This search determines the biaxial strain in the (0001) plane that brings the band gap of Al2GaN3 (P3m1) to 2.87 eV, within 0.01 eV. Calculations use PW91 and are performed in PySCF 2.15.1. Atomic positions and cell parameters were taken from a preceding PBEsol relaxation. Runs are available only at the following settings: -3, -2, -1 and 0 %.

Starting at 0 %, the result is 3.05 eV. First run: boundary setting, value too high. Consequently only one direction is open. The next run, with −1 %, returns 3.04 eV.

Moving further in the same direction, to −2 %, gives 2.97 eV. The last two results, joined by a straight line, put the target near −3.4 %. The run is made at −3 %, the closest available setting, and gives 2.87 eV. The result agrees with the target of 2.87 eV within the tolerance. The search is complete after four runs.